Here we search 13 crystals of two elements for one whose maximum zone-centre phonon frequency without LO shift comes to 345 cm⁻¹ within 10 cm⁻¹. Calculations with PET-OMat-S in UPET 0.3.1 are run for one candidate at a time. The following table gives, for each candidate, the mean nearest-neighbour distance found in earlier calculations.

\begin{tabular}{lr}
\hline
candidate & mean nearest-neighbour distance (Å) \\
\hline
CoCu2 (CdI2 type) & 2.511 \\
Ta2W (P-3m1) & 2.803 \\
LiCd (Fd-3m) & 2.923 \\
Mg2Pt (P6\_222) & 2.746 \\
TeS3 (Im-3m) & 2.764 \\
Hf2Ta3 (C2/m) & 2.878 \\
NiSb (NiAs type) & 2.601 \\
CaHg (CsCl type) & 3.292 \\
SnP3 (R-3m) & 2.350 \\
Al5Co3 (Pm) & 2.436 \\
In2S3 (Cc) & 2.461 \\
Fe3Si (Cu3Au type) & 2.527 \\
Ta8Cr (I4/mmm) & 2.787 \\
\hline
\end{tabular}

For crystals of two elements, earlier results show that the mean nearest-neighbour distance and the maximum zone-centre phonon frequency without LO shift mostly move in opposite directions, so that a larger mean nearest-neighbour distance goes with a lower maximum zone-centre phonon frequency without LO shift. We used this trend to pick the next candidate.

We begin the search with Mg2Pt and obtain a maximum zone-centre phonon frequency without LO shift of 296 cm⁻¹. This is too low, so we next take a crystal with a smaller mean nearest-neighbour distance: NiSb, whose mean nearest-neighbour distance is 2.601 Å. It gives 255 cm⁻¹. The result for NiSb does not fit the rule of thumb, since it lies further from the target than before. More than the mean nearest-neighbour distance must play a part, so we keep searching. We need to bring the value up, so the next crystal should have a smaller mean nearest-neighbour distance. We pick Al5Co3 (2.436 Å) and get 481 cm⁻¹. A straight line through the last two results puts the target at a mean nearest-neighbour distance of about 2.535 Å. Of the candidates left, Fe3Si comes nearest, with 2.527 Å, and it gives 340 cm⁻¹. This is the crystal we were looking for, so the search ends here after four runs.